One candidate at a time, the band gap of 10 crystals that contain indium is calculated with PBEsol in GPAW until one comes to 0.591 eV, within 0.070 eV. Geometries were taken from a prior relaxation with LDA.

The following table gives the known mean atomic mass of every candidate.

```
candidate   structure  mean atomic mass (u)
AlIn3Sb4         Amm2                   107
AlGa2In3N6       P31m                    50
YScIn2N4         P2/m                    52
LiInO          P4/mmm                    46
ScInN2           R-3m                    47
InPt2As        Pmn2_1                   145
In2Si2O7         C2/m                    36
In2TeS           Ama2                    97
InCuPI            R3m                    84
GaInSbAs         P3m1                    95
```

The choice follows a trend seen in earlier results for crystals that contain indium: where the mean atomic mass is higher, the band gap is mostly smaller.

1. First calculated: GaInSbAs, at 0.000 eV.
2. Since the value is below the target, a candidate with a lower mean atomic mass follows: YScIn2N4, at 52 u. Result: 1.854 eV.
3. Linear estimate: mean atomic mass about 81 u. Nearest remaining candidate: InCuPI, at 84 u. Result: 0.562 eV.

It matches the target of 0.591 eV. Search complete after three runs.